Candidates from crystals that contain yttrium with a required effective electron mass

This search goes through 14 crystals that contain yttrium to find one with an effective electron mass of 0.58 mₑ within 0.02 mₑ. The calculations use r2SCAN in VASP, one crystal at a time. The following table lists the band gap of each candidate, taken from earlier calculations.

```
candidate     structure  band gap (eV)
LuYSc2Ta4O16         C2          4.301
Na2YAgBr6         Fm-3m          3.115
Cs2Y2Hg2Se5S       Amm2          1.915
LuYSi2O7           C2/m          5.345
CaY2Se4          spinel          2.592
YScAl2O6          P-3m1          4.662
Y2Sc3InN6          C2/m          0.985
RbYSeO             Pmm2          1.198
YSc2AlN4          I-4m2          0.830
Y2ScInN4           Cmme          1.203
LaYAl2O6             R3          4.622
YInCd2O5       P6_3/mmc          1.437
Ba2YInSe5        Cmc2_1          1.624
Y2AlBN4              Cm          2.166
```

Among crystals that contain yttrium, a larger band gap has mostly gone together with a larger effective electron mass in earlier results. The search uses this as a guide.

Starting with Cs2Y2Hg2Se5S, we obtain an effective electron mass of 0.29 mₑ. This is too low, so a crystal with a larger band gap is next: Na2YAgBr6, whose band gap is 3.115 eV. It gives 0.39 mₑ. That is below the target, so we choose LuYSc2Ta4O16, whose band gap of 4.301 eV is larger. It gives 1.50 mₑ. Taken together, the results and the search rule indicate that the wanted crystal should have a band gap in the range from 3.115 eV to 4.301 eV. None of the untried candidates has a band gap in this range, so the search stops here. Of all crystals computed, Na2YAgBr6 came closest, with 0.39 mₑ.